## Target minimum optical phonon frequency in crystals of space group Cm

The question is which of 10 crystals of space group Cm has a minimum optical phonon frequency of 69.86 cm⁻¹, within 3.00 cm⁻¹. The minimum optical phonon frequency is calculated with PBEsol in VASP, one candidate after the other.

The table lists the mean nearest-neighbour distance of each candidate from earlier calculations.

| candidate | mean nearest-neighbour distance (Å) |
|---|---|
| Al2InAs2P | 2.43 |
| Al2CdSnSb4 | 2.70 |
| Cd4Te2SeS | 2.65 |
| ZnCd3HgSe5 | 2.56 |
| AlIn4Sb3As2 | 2.63 |
| Al3InN4 | 1.92 |
| Mg3CdTe4 | 2.79 |
| Ge2TeS | 2.59 |
| Al3Ga2As2P3 | 2.38 |
| GaInB2N4 | 1.70 |

Among crystals of space group Cm, a larger mean nearest-neighbour distance mostly goes with a lower minimum optical phonon frequency. Earlier results show this, and the search uses it.

1. First we calculate Al3InN4. The minimum optical phonon frequency is 130.98 cm⁻¹.
2. Above the target, so we move to a larger mean nearest-neighbour distance. ZnCd3HgSe5 has 2.56 Å and gives 23.47 cm⁻¹.
3. Linear estimate: a mean nearest-neighbour distance of about 2.28 Å. Nearest remaining candidate: Al3Ga2As2P3 (2.38 Å). Result: 76.18 cm⁻¹.
4. A straight line through the last two results puts the target at a mean nearest-neighbour distance of about 2.40 Å. Among those left, Al2InAs2P comes nearest (2.43 Å). It gives 68.00 cm⁻¹.

This is the one that was looked for. The search stops after four runs.